**Finding the share of Ge replaced by C that sets the density of Si5Ge3 (P-43m)**

The target is a density of 2.925 g/cm³ for Si5Ge3 (P-43m), within 0.030 g/cm³. The setting to vary is the share of Ge replaced by C. Each run uses PET-OMAD-S in UPET. We can run the calculation at 0, 33.3, 66.7 and 100 % only.

Start at 33.3 %. The result is 3.500 g/cm³.

This is above the target. With only one run, the direction is unclear. So we also run at 66.7 %. The result is 3.331 g/cm³.

The direction was right, but the step was too short. So we go on to 100 %. The result is 2.928 g/cm³.

This is within the tolerance of the target value. We stop here after three runs.